We seek the biaxial strain in the (0001) plane at which GaInAsP (R3m) has a volume per atom of 23.971 Å³, to within 0.040 Å³, and we use r2SCAN+D3(BJ) in GPAW to find it. The calculations cover only the settings -1, -0.5, 0, +0.5 and +1 %.

A first calculation at −1 % returns 23.626 Å³. The value so far is too low. Since stretching a crystal usually gives it more volume, the next run moves to 0 %, which gives 23.977 Å³. With this value inside the tolerance, the search stops. It takes two runs in all. Interpolating between the runs, we expect exactly 23.971 Å³ at about −0.017 %.